This search seeks the pressure for which In4GeC2 (R3m) has a volume per atom of 18.1 Å³, with a tolerance of 0.1 Å³. Each run is an r2SCAN+rVV10 calculation performed in VASP 6.6.1. Within this study, a crystal can be evaluated at 0, 2, 4 and 8 GPa only.

The search begins at 0 GPa, where the result is 20.5 Å³. So far the value is too high. It is known that pressure lowers the volume per atom. The search therefore moves to 2 GPa, and the result is 19.7 Å³. Although the change was in the right direction, the target was not reached. Continuing to 4 GPa yields 19.1 Å³. According to a linear estimate based on the last two runs, the target should be met at about 7.3 GPa. At 8 GPa, the nearest setting that can be used, the result is 18.2 Å³. This agrees with the target of 18.1 Å³ within the tolerance, and the search ends after four runs.